## Finding the biaxial strain in the (0001) plane at which Zn2SeS (P3m1) reaches a target density

Using VASP at the PBE level, I search for the biaxial strain in the (0001) plane that brings the density of Zn2SeS (P3m1) to 4.688 g/cm³, with a tolerance of 0.010 g/cm³. For this question I was limited to -1.5, 0, +1.5 and +3 %.

A first calculation at 0 % results in 4.587 g/cm³.

At this point my result was too low. It is known that stretching a crystal usually lowers its density, so the next setting I chose was -1.5 %, and it yielded 4.687 g/cm³.

The result agrees with 4.688 g/cm³ within the tolerance, which concluded the search. In total I made two runs.